The aim is to find, among 11 crystals that contain calcium, one with a maximum zone-centre phonon frequency without LO shift of 440.0 cm⁻¹ (tolerance 20.0 cm⁻¹). Candidates are calculated one by one using PET-OMat-S in UPET. Previous calculations supply the volume per atom of each candidate, shown in the table that follows.

| candidate | volume per atom (Å³) |
|---|---|
| CaTiO3 (R3m) | 11.974 |
| Ca2ScTaO6 (I4/m) | 12.670 |
| CaZrCo4Si4 (C2/m) | 14.195 |
| CaMg2N2 (P-3m1) | 13.421 |
| CaZrNi6B (P4mm) | 12.867 |
| Ca2ScSbO6 (P4/mmm) | 13.145 |
| Ca2MgZnI2N2 (Cmm2) | 25.427 |
| Ca3VPO7 (I4mm) | 11.590 |
| Ca6SiBiN2 (Fm-3m) | 22.951 |
| Ca2HfVO6 (P4/mmm) | 12.731 |
| Ca2PCl (R-3m) | 25.850 |

Earlier results for crystals that contain calcium show that those with a larger volume per atom mostly have a lower maximum zone-centre phonon frequency without LO shift, and this guided the choice of candidates.

The search begins with Ca2HfVO6, whose maximum zone-centre phonon frequency without LO shift comes out at 849.0 cm⁻¹.

Too high. Moving to a larger volume per atom, the search takes Ca6SiBiN2, at 22.951 Å³, which returns 391.7 cm⁻¹.

Too low. Moving to a smaller volume per atom, the search takes CaZrCo4Si4, at 14.195 Å³, which returns 437.6 cm⁻¹.

That matches 440.0 cm⁻¹ closely enough, so the search stops after three runs.